## Crystals of space group I422: picking one by its bulk modulus

Among 10 crystals of space group I422, we want the one that reaches a bulk modulus of 71.3 GPa, within 6.0 GPa. We compute the bulk modulus with MACE-MPA-0 in MACE, one crystal after another. Earlier calculations already give the volume per atom of each candidate, so we list them here.

```
candidate,volume per atom (Å³)
MnFeGe4,15.036
ZnAl4Ni,15.002
MnFeSi4,12.547
Zr4CoHg,20.541
In4NiAg,20.947
SrCaO4,13.089
Al4CuAg,16.441
Cr4BC,8.940
In4NiCu,19.389
Ta4NiRu,16.371
```

Here the volume per atom helps us. For crystals of space group I422, earlier results show that a larger volume per atom mostly means a lower bulk modulus, so we pick candidates accordingly.

Our first calculation, for ZnAl4Ni, gives a bulk modulus of 107.7 GPa.

Since we're above the target, we try Al4CuAg, with its larger volume per atom of 16.441 Å³. It gives 92.6 GPa.

If we draw a straight line through the last two points, the target sits near a volume per atom of 18.471 Å³. The closest remaining candidate is In4NiCu, at 19.389 Å³, and it gives 68.4 GPa.

This crystal meets 71.3 GPa, and we need to look no further.